Screening crystals that contain magnesium by minimum direct gap

The task was to find, among 13 crystals that contain magnesium, one whose minimum direct gap was 2.0 eV within 0.1 eV. Candidates were calculated one at a time with LDA in CP2K. Before these calculations, the crystal structures were relaxed with PBE. Each candidate's mean atomic mass, known beforehand, is listed here.

```
candidate   structure  mean atomic mass (u)
MgO            P6_3mc                 20.15
Mg3CdO4          P2/m                 31.17
MgZnSe2           R3m                 61.91
Mg6Te2SeS3       P31m                 48.02
MgZn3O4          Amm2                 35.56
Mg4CdO5          R-3m                 28.96
MgZn2O3            Cm                 33.84
MgTiO3           C2/m                 24.03
MgSiN2         Pna2_1                 20.10
MgGeN2         Pna2_1                 31.24
Mg2ZnCdO4          Pm                 36.30
MgZnO2           C2/m                 30.42
MgZn4O5         I-4m2                 36.58
```

Earlier results for crystals that contain magnesium showed that those with a higher mean atomic mass mostly had a smaller minimum direct gap, and this guided the choice.

We started with Mg6Te2SeS3, which gave 1.6 eV. To bring the value up, we picked Mg2ZnCdO4, with a lower mean atomic mass of 36.30 u, and obtained 1.0 eV. Against the rule, the result for Mg2ZnCdO4 was further from the target. Factors other than the mean atomic mass played a part, and the search went on. Since the result was too low, we chose MgTiO3, with a lower mean atomic mass of 24.03 u. It gave 2.8 eV. From a straight line through the two latest results, the target lay near a mean atomic mass of 29.48 u. We took Mg4CdO5, at 28.96 u, and obtained 2.2 eV. The linear estimate pointed to a mean atomic mass of about 30.60 u. Among the remaining candidates, MgZnO2 was nearest with 30.42 u, and it gave 2.0 eV. With this result the crystal was identified, and the search was complete.